Which of 9 crystals that contain oxygen has a mean nearest-neighbour distance of 2.18 Å, to within 0.01 Å? I answer it with PBE in VASP, one candidate after another. The table below lists the mean atomic mass of each candidate, which is already known.

| candidate | structure | mean atomic mass (u) |
|---|---|---|
| Li2GeO3 | Cmc2_1 | 22.4 |
| BaCaZr2O6 | Cmmm | 45.6 |
| ZrGeO4 | P4/mmm | 38.0 |
| HfSi2SnO8 | P2 | 40.1 |
| Ba2SrHf2TiO9 | Cmmm | 60.7 |
| Na4SiGeO6 | Cm | 24.1 |
| LiMg6InO8 | P4/mmm | 24.7 |
| Ba2SrTi3O9 | P3m1 | 43.3 |
| BaSr2Ru3O9 | P4/mmm | 50.7 |

Earlier results for crystals that contain oxygen show that those with a higher mean atomic mass mostly have a larger mean nearest-neighbour distance, and I use that to guide the choice.

1. I start with Li2GeO3, which gives 1.83 Å.
2. Since the result lies below the target, I pick BaSr2Ru3O9, whose mean atomic mass is higher at 50.7 u. It gives 2.15 Å.
3. The value is too low. Next is Ba2SrHf2TiO9, with a higher mean atomic mass of 60.7 u, and it gives 2.19 Å.

This meets the target 2.18 Å within the tolerance, and the search ends with this crystal.